The question is which of 11 crystals of space group Fm-3m has a longitudinal speed of sound of 4.8 km/s, within 0.1 km/s. The longitudinal speed of sound is calculated with PET-OMat-S in UPET, one candidate at a time.

The candidates and their known mean atomic masses are as follows.

```
candidate  mean atomic mass (u)
K2WSnO6                   47.67
Pd7W                     116.10
CoWPb2O6                  75.32
Cu7Pd                     68.91
MnZnF6                    29.29
LiPt7                    171.56
Ba2YNbO6                  55.25
CoSnF6                    36.45
AgPt7                    184.18
AuPt7                    195.32
CuPt7                    178.64
```

Earlier results for crystals of space group Fm-3m point to a rule that holds for most of them: a higher mean atomic mass goes with a lower longitudinal speed of sound. The candidates were picked on that basis. First candidate: MnZnF6, giving 6.2 km/s. Above the target. Pd7W has a higher mean atomic mass, 116.10 u, and gives 4.8 km/s. This crystal is the one being sought, so the search ends after two runs.